At which strain along [100] under uniaxial stress does the volume per atom of Zr2HfNbO8 (Pmm2) come to 10.885 Å³, within 0.010 Å³? I settle this with PET-MAD-S 1.6 calculations in UPET. The set of settings I can compute is fixed to -3, -1.5, 0, +1.5 and +3 %, and no other setting can be checked.

The first run, at 0 %, gives 11.000 Å³. The result so far is too high. Since stretching a crystal usually gives it more volume, I move to -3 %, which gives 10.890 Å³. With this the target is met, and I close the search after two runs.